Among 10 crystals that contain phosphorus, one with a band gap of 2.81 eV is sought, within 0.10 eV. The candidates are calculated one by one with HSE06 in the unnamed plane-wave code. The crystal structures were relaxed with PBE before these calculations.

The mean atomic mass is already known for each candidate. It is listed below.

| candidate | structure | mean atomic mass (u) |
|---|---|---|
| Ga3As2P | P3m1 | 65 |
| Al6As5P | P31m | 47 |
| GaIn4P5 | I-4m2 | 68 |
| KCrP2S7 | C2 | 34 |
| Ca4P2O | I4/mmm | 34 |
| Ga2PN | R3m | 46 |
| In4AsPO10 | P1 | 45 |
| In2PO5 | P-1 | 43 |
| VP2O7 | P2_1 | 22 |
| Ga6Sb3As2P | P31m | 80 |

The choice of candidate relies on earlier results for crystals that contain phosphorus. In those results, the band gap is mostly smaller where the mean atomic mass is higher.

The first crystal tried is Ga3As2P, with a band gap of 1.39 eV. This lies below the target. Next is In2PO5, whose mean atomic mass is lower, at 43 u. Its result is 3.01 eV. A linear estimate from the last two results points to a mean atomic mass near 46 u. The closest remaining candidate is Ga2PN (46 u). Its result is 0.00 eV. This is too low. So a crystal with a lower mean atomic mass is next: In4AsPO10, with 45 u. It gives 2.76 eV. This matches the target of 2.81 eV within the tolerance. The search ends with this crystal.